## Screening crystals that contain titanium for a crystal with a given entropy at 298 K

Which of 13 crystals that contain titanium has an entropy at 298 K of 30.2 J/(K·mol of atoms), within 1.0 J/(K·mol of atoms)? We calculate the entropy at 298 K one candidate at a time with PET-OMAD-S in UPET. Below, each candidate appears with its mean atomic mass, which is already known.

```
candidate          mean atomic mass (u)
Ti2O3 (R-3c)                       28.7
Hf2TiB6 (R-3m)                     52.2
Ti3GaN4 (Pm-3m)                    33.7
ZrTi2B6 (R-3m)                     28.0
TiTaAl6 (Cmmm)                     48.8
TiSe (WC type)                     63.4
TiMo (CsCl type)                   71.9
TiAs (NiAs type)                   61.4
MgTiSe3 (R-3)                      61.8
TiGaCu2 (Heusler)                  61.2
HfTiC2 (P4/mmm)                    62.6
Ti3InC (Pm-3m)                     54.1
LuTi3H8 (Pm-3m)                    27.2
```

The choice is guided by earlier results for crystals that contain titanium, where a higher mean atomic mass mostly went along with a higher entropy at 298 K.

We start with LuTi3H8. Its entropy at 298 K comes out as 10.6 J/(K·mol of atoms).

Because the result is too low, TiGaCu2 is calculated next. Its mean atomic mass of 61.2 u is higher, and it yields 34.9 J/(K·mol of atoms).

A linear estimate based on the last two results gives a mean atomic mass of about 54.6 u. The closest remaining candidate, Ti3InC with 54.1 u, gives 24.3 J/(K·mol of atoms).

The search comes up empty this time. Every result so far, together with the rule we followed, points to a mean atomic mass between 54.1 u and 61.2 u for the wanted crystal. Yet no untried candidate has a value in that window. TiGaCu2 came closest, with 34.9 J/(K·mol of atoms).